What biaxial strain in its plane brings the ionisation energy of SnPbI6 (single layer) to 6.46 eV, within 0.01 eV? This was settled by calculations with LDA, using GPAW 26.7.0. Structural relaxation had been carried out beforehand with PBEsol. The settings at which runs are possible are limited to 0, +1.2, +2.4 and +4.8 %.

A first run was made at +1.2 % and gave 6.40 eV.

Too low a value was obtained, and one run does not show which way to go. A second run at +2.4 % gave 6.46 eV. The tolerance is met by this value, so the search was concluded.